**Step by step: matching a target Fermi velocity among crystals of space group F-43m**

Among 9 crystals of space group F-43m, we look for one whose Fermi velocity comes to 3.99 ×10⁵ m/s, allowing 0.20 ×10⁵ m/s either way. We calculate the Fermi velocity with PBEsol in GPAW 26.7.0, one crystal at a time. Before we begin, it helps to look at the volume per atom of each candidate. The values come from earlier calculations and are shown below.

| candidate | volume per atom (Å³) |
|---|---|
| AlAgRhRu | 14.294 |
| LuYZnOs | 19.392 |
| LaYMgOs | 22.878 |
| Li2GaPt | 13.610 |
| AlNiAgRu | 13.594 |
| TiTaIrMo | 15.403 |
| MnNiRhPb | 15.000 |
| Li2AgSn | 17.084 |
| MnInNiIr | 14.364 |

Let us use what is already known about crystals of space group F-43m. For these crystals, earlier results show that a larger volume per atom mostly comes with a higher Fermi velocity, and this helps us decide which candidate to try.

We begin the search with TiTaIrMo. The result is 4.81 ×10⁵ m/s.

To bring the value down, a crystal with a smaller volume per atom is needed. MnInNiIr, with a volume per atom of 14.364 Å³, gives 3.87 ×10⁵ m/s.

Because this result is within the tolerance, this crystal is the one we were looking for.